Which of these 13 crystals that contain strontium has a formation energy of −2.8648 eV/atom, within 0.1000 eV/atom? To find out, we calculate the formation energy candidate by candidate, with PBEsol in GPAW.

The table below summarizes the volume per atom of each candidate, taken from earlier calculations.

```
candidate      structure  volume per atom (Å³)
CsRbSr2I6         P4/mmm                 50.86
BaSrZr2S6          P-6m2                 23.89
Sr3Ga3SiGe2H3         R3                 18.58
Sr2ZrHfO6         P4/mcc                 13.63
Sr2Pd3Pt            R-3m                 19.61
SrAs2S6            P-31m                 23.15
BaSrSnPbO6         F-43m                 14.50
SrZrSb2             R-3m                 28.99
SrAlSiH             P3m1                 18.47
SrSc2HfO6         P4/mmm                 12.37
SrPbPBr             Pmm2                 39.99
SrLi3              Fm-3m                 29.55
SrZrAl2O6            R32                 10.24
```

In earlier results for crystals that contain strontium, crystals whose volume per atom is larger mostly have a formation energy that is higher. This gives us a reasonable order in which to try the candidates.

1. The first candidate is SrLi3, and its formation energy comes out as 0.0741 eV/atom.
2. We are above the target, and a crystal with a smaller volume per atom comes next: SrZrAl2O6, at 10.24 Å³. Its result is −3.0746 eV/atom.
3. A linear estimate gives a volume per atom of about 11.53 Å³. Among the remaining candidates, SrSc2HfO6 comes closest at 12.37 Å³. It gives −2.9297 eV/atom.

That matches the target of −2.8648 eV/atom, so this is the crystal we wanted, and the search is complete after three runs.